### Choice of the shear strain between [100] and [001] for a given Fermi velocity of HgPd (P4/mmm)

At which shear strain between [100] and [001] does the Fermi velocity of HgPd (P4/mmm) reach 10.17 ×10⁵ m/s, within 0.01 ×10⁵ m/s? We answer this with rSCAN calculations in Quantum ESPRESSO 7.5. The geometries used here come from a prior r2SCAN relaxation. The available settings are 0, +1.5, +3 and +4.5 %. No other settings can be run.

The search begins at 0 %, which gives 10.21 ×10⁵ m/s. The first run was at an end of the available range, and the result came out too high. This leaves settings on one side only. The next choice is +1.5 %, which gives 10.20 ×10⁵ m/s. The step helped but was not enough. A run further on, at +3 %, gives 10.16 ×10⁵ m/s. The target is met within the tolerance, and the search is complete.